Finding a crystal with a set formation energy among crystals that contain gallium

One of 9 crystals that contain gallium is wanted whose formation energy is -0.405 eV/atom within 0.030 eV/atom. The formation energy comes from PET-MAD-S 1.6 runs in UPET 0.3.1, one crystal per run. Earlier calculations give the following volumes per atom for the candidates.

```
candidate           volume per atom (Å³)
Y2ScAlGa4N8 (P3m1)                13.237
GaInAsP (Pm)                      24.181
Ga2CuSbS2 (I-4m2)                 21.944
YSc4GaN6 (P2/m)                   11.607
GaIr (CsCl type)                  13.816
Al7GaP8 (Pm)                      20.563
LiGaTe2 (I4/mcm)                  26.890
Ga4BiSb3 (P-43m)                  29.712
Ga3In4As7 (C2)                    25.916
```

Earlier results for crystals that contain gallium show that those with a larger volume per atom mostly have a higher formation energy. This guides the choice of candidates.

The first candidate is Al7GaP8, with a formation energy of -0.704 eV/atom.

Below the target. Next is GaInAsP, whose volume per atom is larger at 24.181 Å³, with a result of -0.402 eV/atom.

This crystal is the one sought, and the search ends here.